### Target mean nearest-neighbour distance for BaSrHf2O6 (P4/mmm): search over strain along [010] under uniaxial stress

For BaSrHf2O6 (P4/mmm), the strain along [010] under uniaxial stress giving a mean nearest-neighbour distance of 2.2430 Å within 0.0006 Å is located by calculations with PBE in VASP. Calculations are available only at the following settings: -2, -1, 0, +1 and +2 %.

The search starts at 0 %, with a result of 2.2477 Å. It is known that stretching a crystal usually moves its atoms apart. As the value was too high, the search moved to −2 %, and the result was 2.2370 Å.

The linear estimate from the last two runs is about −0.9 %. The run is made at −1 %, the nearest available setting, and gives 2.2427 Å. This lies within the tolerance of the target value, and the search ends here.